A wanted maximum zone-centre phonon frequency without LO shift among crystals of space group P3m1

Goal: a maximum zone-centre phonon frequency without LO shift of 366.9 cm⁻¹, with a tolerance of 6.0 cm⁻¹. Candidates: 9 crystals of space group P3m1. Method: r2SCAN+D3(BJ) in VASP 6.6.1, one crystal per run.

Known from earlier calculations, the bulk modulus values of the candidates are as follows.

| candidate | bulk modulus (GPa) |
|---|---|
| AlGaInSb3 | 51.38 |
| Mg2AsCl | 50.22 |
| GaInSb2 | 48.67 |
| AlGaInAs3 | 70.43 |
| Al4TeSeS2 | 30.94 |
| Al4TeSe2S | 29.75 |
| AlGaIn2Sb4 | 49.58 |
| GeSeS | 40.13 |
| Be2AsI | 35.67 |

Earlier results for crystals of space group P3m1 show that a higher bulk modulus mostly goes with a lower maximum zone-centre phonon frequency without LO shift. This guides the choice.

First up: Mg2AsCl. Result: 353.5 cm⁻¹.

Too low. A crystal with a lower bulk modulus comes next: AlGaIn2Sb4, at 49.58 GPa. It gives 316.9 cm⁻¹.

The result for AlGaIn2Sb4 moved away from the target, against the rule of thumb. Bulk modulus is not all that counts. To bring the value up, the next candidate has a lower bulk modulus: GeSeS (40.13 GPa). It returns 368.4 cm⁻¹.

The search ends here, after three runs. This crystal is the one sought.